# Screening crystals that contain zinc for a target shear modulus

We are given 15 crystals that contain zinc and need one with a shear modulus of 59.12 GPa, to within 2.00 GPa. Candidates are calculated one by one using MACE-MPA-0 in MACE 0.3.16. Before starting, we collect the formation energy of each candidate from earlier calculations in a table.

```
candidate           formation energy (eV/atom)
MgZn3Se4 (Pmm2)                        −0.8497
MgZnCd2O4 (Cmc2_1)                     −1.6469
Hf2ZnO5 (Cmcm)                         −3.1253
Zn3CuO4 (P3m1)                         −1.3010
ZnCdSi4O10 (Amm2)                      −2.3084
Cu2ZnSnS4 (I-42m)                      −0.4639
CaLi4ZnSn2 (R-3m)                      −0.3713
LaZnNiSi (Cmmm)                        −0.6116
ZnSnO2 (C2/m)                          −1.1887
Mg2Zn2CdS5 (R3m)                       −1.0010
Zn4Ni2PdPt (Pmmm)                      −0.3944
Zn2SiO4 (Pbam)                         −1.9959
Zn5Pt3 (Pmm2)                          −0.3869
Y2ZnO4 (R3m)                           −2.9527
ZnSnO3 (Pca2_1)                        −1.6443
```

Among crystals that contain zinc, earlier results show that the shear modulus is mostly lower where the formation energy is higher. This rule guides the search.

For ZnCdSi4O10, the first candidate, the result is 69.86 GPa.

Too high, then. Next is MgZnCd2O4, whose formation energy of −1.6469 eV/atom is higher, and it yields 27.97 GPa.

Drawing a straight line through the last two points suggests a formation energy of roughly −2.1388 eV/atom. We take Zn2SiO4, with −1.9959 eV/atom, and obtain 60.28 GPa.

Since this crystal meets the target, the search is complete after three runs.